## The minimum direct gap across crystals that contain silicon and the crystal closest to a target

We search 11 crystals that contain silicon for a minimum direct gap of 1.523 eV, within 0.100 eV, calculating one candidate after another with PBEsol in ABINIT 10.8.3. Earlier calculations give the formation energy of each candidate. The table below lists them.

\begin{tabular}{lrr}
\hline
candidate & structure & formation energy (eV/atom) \\
\hline
Ga2Si2O7 & C2/m & -2.3901 \\
ZrSiC2 & R3m & 0.0312 \\
SiGeO4 & Pnc2 & -2.2098 \\
TiSiC2 & R3m & -0.0771 \\
SiSn3O8 & R-3 & -1.8136 \\
HfSiC2 & P6\_3mc & -0.0178 \\
Si3Sn2C5 & R3m & 0.2970 \\
ZrSi5N8 & F-43m & -1.0981 \\
Zr3Si3N8 & C2 & -1.2882 \\
SiSn & P3m1 & 0.1671 \\
ZrSiO4 & P2\_12\_12 & -2.9456 \\
\hline
\end{tabular}

The choice follows a trend seen for crystals that contain silicon. Earlier results show that a higher formation energy mostly comes with a smaller minimum direct gap.

For ZrSiO4, the first candidate, the minimum direct gap is 3.219 eV. Too high. We move to a higher formation energy and take Zr3Si3N8, with -1.2882 eV/atom, which gives 1.552 eV. So this crystal is the one we were looking for.